Which of 11 crystals that contain calcium has a shear modulus of 26 GPa, within 1 GPa? I calculate the shear modulus one candidate at a time with PET-MAD-S 1.6 in UPET.

Known volumes per atom from earlier calculations, one per candidate:

| candidate | volume per atom (Å³) |
|---|---|
| CaLa2Se4 (I-42d) | 26.574 |
| Ca2Mg4AsN3 (Cm) | 15.569 |
| CaZn2SbP (P3m1) | 22.089 |
| CaCd2SbP (P3m1) | 25.533 |
| Ca2MgF6 (P-3m1) | 12.301 |
| CaAl4PbSe8 (P422) | 25.904 |
| CsRbCaZnBr6 (F-43m) | 32.727 |
| CaScAgN2 (R3m) | 14.908 |
| CaCdBiF (P4/nmm) | 22.749 |
| Ca3TeC (Pm-3m) | 24.902 |
| CaZrGa2Pb2 (Amm2) | 24.674 |

I rely on a trend from earlier results for crystals that contain calcium: those whose volume per atom is larger mostly have a shear modulus that is lower.

First, Ca3TeC: 42 GPa.

Above the target, so the next candidate should have a larger volume per atom. CsRbCaZnBr6, at 32.727 Å³, gives 13 GPa.

The result is below the target. Next is CaCd2SbP, whose volume per atom is smaller at 25.533 Å³. It gives 27 GPa.

This is the crystal I was looking for, so the search ends here.